Goal: find one of 16 crystals of space group P3m1 with a mean nearest-neighbour distance of 2.52 Å, within 0.03 Å. Candidates are calculated one by one with PBE in VASP.

The table lists the mean atomic mass of each candidate. These values are already known.

| candidate | mean atomic mass (u) |
|---|---|
| Zn2CuO3 | 40 |
| Ga3Sb2P | 81 |
| CoCuAu | 106 |
| Ge2Sn3Pb | 118 |
| Al7InN8 | 26 |
| AlGa2SbAs2N2 | 58 |
| Ni2Ru2SiGe | 70 |
| HfWC | 125 |
| Si8Ge3Sn | 47 |
| ZrHfGeO6 | 49 |
| Si2GePbO8 | 39 |
| NbCrN2 | 43 |
| Mn2NCl | 40 |
| Ga6Sb2P3N | 64 |
| Ga2AsN | 57 |
| Zn5HgSe3S3 | 72 |

Earlier results for crystals of space group P3m1 show that those with a higher mean atomic mass mostly have a larger mean nearest-neighbour distance. This guides the choice. The search begins with NbCrN2, which gives 1.94 Å. The result is below the target. Next is CoCuAu, whose mean atomic mass is higher, at 106 u. It gives 2.59 Å. Above the target, so we move to a lower mean atomic mass. Ga3Sb2P has 81 u and gives 2.53 Å. The search is complete. This is the crystal it was looking for.